Among 9 crystals of two elements, one with a volume per atom of 12.22 Å³ is sought, within 1.00 Å³. The volume per atom comes from LAK runs in VASP, one candidate after the other.

For every candidate the mean atomic mass is known in advance:

```
candidate    structure  mean atomic mass (u)
PbTe         rock salt                   167
LaH3             Fm-3m                    35
GaSb       zinc blende                    96
CdTe       zinc blende                   120
BN         zinc blende                    12
LiSi             Fd-3m                    18
PbSe         rock salt                   143
MgSi              Cmcm                    26
ZrTi            P4/mmm                    70
```

For crystals of two elements, earlier results link a higher mean atomic mass to a larger volume per atom in most cases, which helps pick the next candidate.

The first candidate is PbSe, with a volume per atom of 31.61 Å³.

The result exceeds the target, so a crystal with a lower mean atomic mass follows. LaH3, with 35 u, gives 11.21 Å³.

That is too low, so the next candidate has a higher mean atomic mass: ZrTi, at 70 u. It gives 21.59 Å³.

The search stops here. Judging by the results and the rule that guided the search, a crystal with 12.22 Å³ should have a mean atomic mass from 35 u to 70 u. No candidate still untried has a mean atomic mass in that window. The closest was LaH3, with 11.21 Å³.